Finding the pressure that gives Os (hcp) the wanted longitudinal speed of sound

So here's the problem: for Os (hcp), what pressure gives a longitudinal speed of sound of 6.13 km/s, to within 0.01 km/s? We'll work it out with PBEsol calculations in VASP 6.6.1. Runs exist for 0, 1.5, 3 and 6 GPa. Those are the only settings we can pick from.

We start at 0 GPa and get 6.00 km/s.
So the opening run was at the edge of the range, and it gave too low a value. There is no room to go further out, which means every remaining candidate is on one side. We take 3 GPa next and get 6.07 km/s.
Using a straight line through the two latest runs, we'd expect the target at about 5.6 GPa. We run the nearest setting, 6 GPa, and get 6.13 km/s.
That's close enough to 6.13 km/s: 6 GPa gives 6.13 km/s, and we needed three runs.

The runs from the steps above are collected in the table below, in order.

<table>
<tr><th>pressure (GPa)</th><th>longitudinal speed of sound (km/s)</th></tr>
<tr><td>0</td><td>6.00</td></tr>
<tr><td>3</td><td>6.07</td></tr>
<tr><td>6</td><td>6.13</td></tr>
</table>